**Finding the right biaxial strain in the (100) plane for the minimum direct gap of Mg2Al3InO8 (Cm)**

For Mg2Al3InO8 (Cm), we want a minimum direct gap of 3.16 eV (within 0.01 eV) and ask which biaxial strain in the (100) plane gives it. Calculations with PBEsol in VASP 6.6.1 were used to find out. The calculations could be done at -2.4, -1.6, -0.8 and 0 % only.

The run at 0 % comes out at 3.08 eV. The value from the first run, at the extreme setting, was too low. With only one direction left to go, we moved on to −0.8 %. This run gave 3.16 eV. We stopped here, since this result is within the tolerance. In total the search took two runs.